## Which of the films that contain boron has the electron affinity we are after?

The search is for one of 14 films that contain boron with an electron affinity of 4.751 eV, give or take 0.080 eV. Each candidate is calculated in turn with r2SCAN in GPAW.

From previous calculations, the candidates have these values of band gap:

| candidate | crystal structure | film | band gap (eV) |
|---|---|---|---|
| AlB3P2N2(010) | Cm | 4.6 Å | 0.7 |
| AlB2N3(010) | Cc | 4.0 Å | 3.0 |
| AlBSbN(11-20) | P3m1 | 6.8 Å | 0.6 |
| InBP2(11-20) | P3m1 | 3.6 Å | 1.1 |
| AlBSb2(11-20) | R3m | 8.0 Å | 0.6 |
| B6P(0001) | R-3m | 7.9 Å | 1.5 |
| GaB2As3(100) | Imm2 | 5.4 Å | 0.2 |
| BAs(110) | zinc blende | 16.9 Å | 0.6 |
| AlGaBAs3(11-20) | P3m1 | 9.6 Å | 0.9 |
| AlBN2(010) | Cm | 5.3 Å | 2.4 |
| B2PN(11-20) | R3m | 8.6 Å | 0.6 |
| Al2BAsP2(100) | Imm2 | 9.2 Å | 1.2 |
| Al2In2BP5(010) | Cm | 5.8 Å | 0.6 |
| BPS4(100) | I-4 | 10.6 Å | 2.4 |

Previous results give us a rule of thumb for films that contain boron. When their band gap is larger, their electron affinity is mostly smaller, and this guides the choice.

1. We start with BPS4(100), which comes out at 3.352 eV.
2. The value lies below the target. A crystal with a smaller band gap should help, so AlB3P2N2(010) (0.7 eV) is next, giving 4.807 eV.

So this is the crystal we set out to find, and it took two runs to get there.